For CoCl2 (single layer), the biaxial strain in its plane is changed until the band gap comes to 0.502 eV, within 0.006 eV. Method: PBE. Program: the unnamed code. Runs are available only at 0, +1.2, +2.4 and +3.6 %.

First run: 0 %, giving 0.386 eV. The first run sat at an extreme setting and came out too low. That leaves settings on one side only. +2.4 % is next. It gives 0.465 eV.

By a straight line through the last two results, the target lies near +3.5 %. So the next run is at +3.6 %. It gives 0.502 eV. This is within the tolerance. The search ends.